Reaching a target in-plane stress in ZrHfO4 (Pc) by adjusting the biaxial strain in the (001) plane

The target is an in-plane stress of −6.278 GPa for ZrHfO4 (Pc), with a tolerance of 0.600 GPa. Runs with PET-OMAD-S in UPET 0.3.1 are made at different values of the biaxial strain in the (001) plane until it is met. The accessible settings are limited to -1.6, -0.8, +0.8 and +1.6 %.

At −0.8 %, the first calculation gives −3.176 GPa. Because more stretching needs more tensile stress, the search can respond to a value that is too high in a definite way. It continues with −1.6 %. That run gives −6.097 GPa. The result lies within the tolerance. The setting −1.6 % gives −6.097 GPa, which meets the target of −6.278 GPa. In all, two runs were needed.